Transverse speed of sound of ZnO (wurtzite) as a function of pressure

Search log for ZnO (wurtzite): which pressure gives a transverse speed of sound of 2.249 km/s, with a tolerance of 0.030 km/s? Each point is a PBEsol calculation in Quantum ESPRESSO. Runs can be done at 0, 4, 8 and 12 GPa only.

Run 1, at 0 GPa, comes out at 2.624 km/s. With the starting run at the edge of the range and its value too high, all remaining candidates lie on one side. Result for 8 GPa: 2.317 km/s.

That step went the right way but not far enough, so the next run goes further, to 12 GPa. It gives 2.151 km/s. Closing this search with no hit. Best result is 2.317 km/s from 8 GPa. The target, 2.249 km/s, falls between the results for the adjacent settings 8 GPa and 12 GPa, and a straight line between them would reach it near 9.6 GPa.